# A search over strain along [1-100] under uniaxial stress for a target volume per atom in SrCaO2 (P-6m2)

At which strain along [1-100] under uniaxial stress does SrCaO2 (P-6m2) reach a volume per atom of 14.555 Å³, within 0.020 Å³? We determine this by PET-OMAD-S+D3(BJ) calculations with UPET 0.3.1. In this protocol, the allowed settings are fixed to -1, 0, +1 and +2 %. Intermediate settings cannot be run.

We begin with 0 %, which yields 14.528 Å³. Known from physics: stretching a crystal usually gives it more volume. With the current value too low, the search moves to +2 % and obtains 14.680 Å³.

Since the results at 0 % and +2 % bracket the target, the next run is at +1 %, in between. Result: 14.604 Å³. Between 0 % and +1 % there is no further setting to try. Their results bracket the target of 14.555 Å³, but neither lies within the tolerance, so the search stops here. We report 0 % as the closest, with 14.528 Å³, and note that a linear interpolation places the target at about +0.4 %.